We ask what biaxial strain in the (0001) plane brings the volume per atom of In2O3 (R-3c) to 13.150 Å³, allowing a deviation of 0.020 Å³. The answer is sought through calculations with PBEsol in SIESTA. It should be kept in mind that the available settings are restricted to 0, +1.2, +2.4 and +3.6 %, and no calculation can be performed between or beyond them.

Starting at 0 %, one obtains 13.013 Å³.

It is known that stretching a crystal usually gives it more volume. With the current value too low, this fixes the side on which the search must continue, and the run with +2.4 % returned 13.305 Å³.

The last two runs, joined by a straight line, suggest that the target is reached at about +1.1 %. We therefore take +1.2 %, the nearest setting, and obtain 13.152 Å³.

With this value inside the tolerance, the search comes to an end.